Here the search runs over 10 crystals that contain silicon, seeking an effective electron mass of 0.41 mₑ within 0.01 mₑ. We compute one candidate at a time, with AM05 in SIESTA.

The following table collects the minimum direct gap of the candidates, as found in earlier calculations.

```
candidate         minimum direct gap (eV)
SiGeSn2O8 (Pmmm)                      0.5
Hf3SiGe2N8 (Pm)                       2.0
SnSiO4 (Cmmm)                         1.6
Zn4SiGeO8 (P3m1)                      2.0
SiGe2Sn3N8 (Pm)                       0.9
SiGe2PbO8 (P3m1)                      0.6
TiSiO4 (Cmmm)                         1.0
Mg2SiGeO6 (Cm)                        3.4
SiO2 (rutile)                         5.2
HfSi2GeO8 (Cmm2)                      2.3
```

Earlier results for crystals that contain silicon show that those with a larger minimum direct gap mostly have a larger effective electron mass. This guides the choice of the next candidate.

We calculate SnSiO4 first and obtain 0.26 mₑ.

The result lies below the target. We therefore move to HfSi2GeO8, with a larger minimum direct gap of 2.3 eV, and obtain 0.40 mₑ.

Since the result lies within the tolerance, this is the crystal sought and no further candidates need checking.